## La2Ti2O7 (Fd-3m): the density as a function of the biaxial strain in the (001) plane

At which biaxial strain in the (001) plane does the density of La2Ti2O7 (Fd-3m) reach 5.72 g/cm³, within 0.01 g/cm³? Calculations with PBEsol in VASP 6.6.1 are used to find out. Only the settings -1, 0, +1 and +2 % can be computed.

The first run, at 0 %, gives 5.79 g/cm³. So far the result is too high. It is known that stretching a crystal usually lowers its density. The search therefore moves to +1 %, which gives 5.72 g/cm³. The search ends here, after two runs. The result is within the tolerance.